The aim was to find which of 13 crystals of space group I4/mmm had a maximum zone-centre phonon frequency without LO shift of 199.3 cm⁻¹, within 20.0 cm⁻¹. The maximum zone-centre phonon frequency without LO shift was calculated for one candidate at a time with PBE in the unnamed plane-wave code. Earlier calculations had already given the bulk modulus of every candidate. These values are listed below.

```
candidate	bulk modulus (GPa)
Fe4Co3Ni	188.7
Na4MgTe2Cl2	24.9
Sc3Al2N5	205.9
Cs2RbBr3	10.7
Sc4InN5	189.0
TaW3Si8	208.2
YScGe	71.8
Cs2RbF3	21.4
TaNbAl2Pb4O12	171.8
Al6CuPt2	115.8
YSc4N5	184.6
Sc4AlN5	200.7
Sc4GaN5	196.0
```

Previous results for crystals of space group I4/mmm indicated that the maximum zone-centre phonon frequency without LO shift mostly rose with the bulk modulus, those with a higher bulk modulus having a higher maximum zone-centre phonon frequency without LO shift. The search followed this.

First, Sc4GaN5 was calculated: 674.5 cm⁻¹.

Since the value exceeded the target, YScGe, with its lower bulk modulus of 71.8 GPa, was taken next, giving 242.9 cm⁻¹.

This was too high, so a crystal with a lower bulk modulus came next: Cs2RbF3, whose bulk modulus was 21.4 GPa. It gave 187.1 cm⁻¹.

The target was met by Cs2RbF3, at 187.1 cm⁻¹, after three runs.